This search looks for the pressure that brings the mean nearest-neighbour distance of GaBSbAs (R3m) to 2.219 Å, within 0.003 Å, using PET-OMAD-S in UPET. The settings open to us are limited to 0, 2.5, 5 and 7.5 GPa.

Starting at 0 GPa: 2.264 Å. Current result too high, and pressure usually brings the atoms closer together, so the search moves to 2.5 GPa. Result: 2.240 Å.

The last two runs give a linear estimate of about 4.7 GPa. Nearest available: 5 GPa, with 2.220 Å. This is within the tolerance, so the search ends.